Runs with PBEsol in VASP determine at which biaxial strain in the (0001) plane the density of Ga4CdSb4Se (R3m) comes to 5.51 g/cm³, within 0.01 g/cm³. Results can be obtained for -1.6, -0.8, 0, +0.8 and +1.6 %, but not for intermediate or other settings.

The first run, at 0 %, gives 5.58 g/cm³.

The current value is too high, and stretching a crystal usually lowers its density. The search therefore moves to +1.6 %, which yields 5.45 g/cm³.

Fitting a straight line to the last two runs puts the target near +0.86 %. At +0.8 %, the nearest available setting, the result is 5.51 g/cm³.

This satisfies the target within tolerance, and the search ends.

Summary of all runs in order of execution:

| strain (%) | density (g/cm³) |
|---|---|
| 0 | 5.58 |
| 1.6 | 5.45 |
| 0.8 | 5.51 |